CoRu5 (P-3m1): the biaxial strain in the (0001) plane required for a prescribed density

To determine at which biaxial strain in the (0001) plane the density of CoRu5 (P-3m1) comes to 12.237 g/cm³ (within 0.050 g/cm³), we performed a series of PBE calculations with VASP 6.6.1. Runs can be carried out only at -3, -1.5, 0, +1.5 and +3 %, with no intermediate settings.

A first calculation at 0 % gives a value of 11.714 g/cm³. It is known that stretching a crystal usually lowers its density. As the value reached so far is too low, the search moves to the side this points to, where -3 % gives 12.244 g/cm³. The value is within the tolerance, which ends the search.